The question was which of 10 crystals of three elements reaches a longitudinal speed of sound of 7.2 km/s within 0.1 km/s, and we answered it by calculating one candidate at a time with SevenNet-0 in SevenNet. The volume per atom of every candidate is available from earlier calculations and is collected here.

| candidate | volume per atom (Å³) |
|---|---|
| AlCo2Mo (P4/mmm) | 12.29 |
| CdPbSe2 (R-3m) | 26.71 |
| Ga4P3F3 (Cm) | 17.87 |
| Zr2Hf3N5 (C2/m) | 11.94 |
| Zr2GeO6 (C222) | 23.15 |
| HfTi2N3 (P-3m1) | 10.33 |
| ZrZnO3 (R-3) | 12.13 |
| Fe2Ni5Rh (Pmmm) | 11.51 |
| CuAuSn2 (Imm2) | 21.57 |
| HfTiSi4 (P2/c) | 15.12 |

The choice is guided by earlier results for crystals of three elements, in which a larger volume per atom mostly came with a lower longitudinal speed of sound.

The search began with AlCo2Mo, with a result of 4.9 km/s. The value is below the target, and the next candidate therefore has a smaller volume per atom. For HfTi2N3, with 10.33 Å³, the result is 7.1 km/s. With this the target of 7.2 km/s is met within the tolerance, and this crystal is the answer.